This entry searches 17 crystals that contain silicon for an effective hole mass of 1.703 mₑ within 0.100 mₑ. Each candidate is calculated in turn with mBJ in VASP 6.6.1. Structures used here come from an earlier relaxation with r2SCAN. The table lists the minimum direct gap of every candidate, taken from earlier calculations.

```
candidate              minimum direct gap (eV)
KAlSiO4 (P6_3)                            7.65
Si2CO6 (C2)                               8.88
CdSiAs2 (I-42d)                           1.46
Si2GeSnO8 (P-1)                           4.20
BeAl2SiAs4 (I-42m)                        1.87
Si5Ge3Sn2 (Cm)                            0.82
Si5Ge2SnC4 (R3)                           1.17
TiSi2O6 (C2)                              5.16
Si2GeSnO8 (Imm2)                          4.46
HfSi2SnO8 (Imm2)                          4.73
SiGe2SnO8 (Imm2)                          3.64
Al2SiO5 (P-1)                             7.75
Li2La2Si3O10 (I4/mmm)                     4.13
ZrSiC2 (R3m)                              1.56
Si5Ge2PbC4 (R3)                           0.71
Si7PbC8 (F-43m)                           2.15
Mg3CdSi2Ge2N8 (P1)                        3.88
```

The candidates are crystals that contain silicon. Earlier results for crystals that contain silicon indicate that a larger minimum direct gap mostly comes with a larger effective hole mass, and this guides which candidate is tried. A first calculation for Si5Ge2PbC4 yields 0.436 mₑ. The result falls short of the target. Next is SiGe2SnO8, whose minimum direct gap is larger at 3.64 eV, and it gives 1.652 mₑ. With this result the crystal meets the target of 1.703 mₑ, after two runs in all.